The task is to find the biaxial strain in the (0001) plane that puts the band gap of ZnTe (P6_3mc) at 1.294 eV, with a tolerance of 0.009 eV. We calculate with AM05, using VASP 6.6.1. The available settings are -1, 0, +1 and +2 %. There are no runs at any other setting.

The first calculation, at 0 %, yields 1.276 eV. That is too low, and one run does not tell us which way to go. So a second run at +1 %: it gives 1.201 eV. The step went the wrong way, so we switch sides to -1 %. It gives 1.298 eV. That is within the tolerance, so the search stops here.